**A target substitution energy among iodine-doped crystals that contain sulfur**

Which of 9 iodine-doped crystals that contain sulfur has a substitution energy of 0.4 eV, within 0.1 eV? We compute the substitution energy one candidate at a time with PBEsol in VASP 6.6.1.

Below are the distances to the site's neighbours of the candidates, as found in earlier calculations.

| candidate | crystal structure | defect | mean distance to neighbours (Å) |
|---|---|---|---|
| Cd3TeS2 | Cmc2_1 | I-doped, cell of 36 atoms | 3.035 |
| Pb2TeS | P4/mmm | I-doped, cell of 32 atoms | 3.192 |
| Cd5HgTe3S3 | P3m1 | I-doped, cell of 36 atoms | 3.021 |
| VTl3S4 | I-43m | I-doped, cell of 32 atoms | 2.579 |
| ZnS | zinc blende | I-doped, cell of 32 atoms | 2.773 |
| Hg2TeS | R3m | I-doped, cell of 28 atoms | 3.050 |
| Mg4TeS3 | P3m1 | I-doped, cell of 32 atoms | 2.998 |
| Zn3HgTe2S2 | P3m1 | I-doped, cell of 48 atoms | 2.924 |
| Cd3TeSeS | P3m1 | I-doped, cell of 24 atoms | 2.990 |

Following earlier results for iodine-doped crystals that contain sulfur, in which a larger distance to the site's neighbours mostly came with a lower substitution energy, the choice is made accordingly.

Starting with I-doped Hg2TeS, the substitution energy comes out as −0.4 eV.

Since the value is too low, we pick I-doped Zn3HgTe2S2 with its smaller distance to the site's neighbours (2.924 Å) and obtain 0.4 eV.

The result is within tolerance, so this is the crystal sought, and the search ends after two runs.